Using PBEsol in VASP, we determine at which strain along [100] under uniaxial stress the volume per atom of ZrTiN2O (Cm) comes to 10.824 Å³, within 0.004 Å³. The data set covers the settings -1.6, -0.8, 0, +0.8 and +1.6 % and no others.

At 0 %, the starting point, the result is 10.832 Å³. Because stretching a crystal usually gives it more volume, a result that is too high tells us which side to search on. The next run uses -1.6 % and gives 10.796 Å³. The results at -1.6 % and 0 % bracket the target. A run at -0.8 %, in between, gives 10.813 Å³. Here the target falls in a gap. The results for the neighbouring settings -0.8 % and 0 % lie on either side of 10.824 Å³, and neither is within the tolerance. The nearest is 0 %, which gives 10.832 Å³. A linear estimate between the two places the target at roughly -0.34 %.